This section searches 11 crystals of space group P6_3mc for one with a minimum direct gap of 3.441 eV, to within 0.200 eV. Candidates are calculated one at a time with PBEsol in GPAW 26.7.0.

The mean atomic mass of every candidate is already known and is listed in the following table.

```
candidate	mean atomic mass (u)
HfC	95
MgZnO2	30
H4NF	6
Al2InN3	35
SiGe6O8	39
HfSiO4	45
Ca2SiO4	25
CuCSN	30
TiCO4	21
NaSnP	58
CdHgS2	94
```

Earlier results suggest a useful rule for crystals of space group P6_3mc: where the mean atomic mass is higher, the minimum direct gap is mostly smaller. The search followed this rule in choosing candidates.

The first calculation is made for HfC and gives 0.648 eV.

This is too low, so a crystal with a lower mean atomic mass is tried next: NaSnP, whose mean atomic mass is 58 u. It gives 1.216 eV.

As this is below the target, the next candidate is Ca2SiO4, whose mean atomic mass of 25 u is lower. Its calculation yields 3.254 eV.

Since this lies within the tolerance, the crystal in question is the one sought, and the search stops after three runs.